**GaSb (zinc blende): steering its band gap with the thickness of a film with (110) faces**

The task is to find the thickness of a film with (110) faces at which GaSb (zinc blende) has a band gap of 0.90 eV, within 0.03 eV. Calculations with PBE, run in VASP, provide the answer. The available runs cover 4.4, 8.8, 13.2 and 17.6 Å and nothing in between.

We start at 8.8 Å and obtain 0.51 eV. This falls short of the target, but with only one result the direction is unclear. A second run at 13.2 Å gives 0.39 eV. The last change was in the wrong direction. A run at 4.4 Å, on the other side, yields 0.91 eV. The value meets the target of 0.90 eV within the tolerance. The search is complete after three runs.